### Finding the share of Al replaced by In at which AlSiCN (P3m1) reaches a target lattice parameter c

Calculations with PBE0 in VASP 6.6.1 are used to determine the share of Al replaced by In at which the lattice parameter c of AlSiCN (P3m1) equals 5.0223 Å, within a tolerance of 0.0200 Å. Runs are available at 0, 33.3, 66.7 and 100 % and at no other settings.

A first calculation is made at 33.3 %. The result is 5.1472 Å. This lies above the target. A second run at 66.7 % is needed to establish the direction, and it gives 5.3034 Å. A straight line through the last two runs reaches the target at about 7 %. The nearest available setting is 0 %, which gives 5.0088 Å. This result lies within the tolerance of the target, and the search ends here.

The following table records each of the preceding runs, arranged in the order in which they were made.

```
share replaced (%)   c (Å)
33.3                5.1472
66.7                5.3034
0                   5.0088
```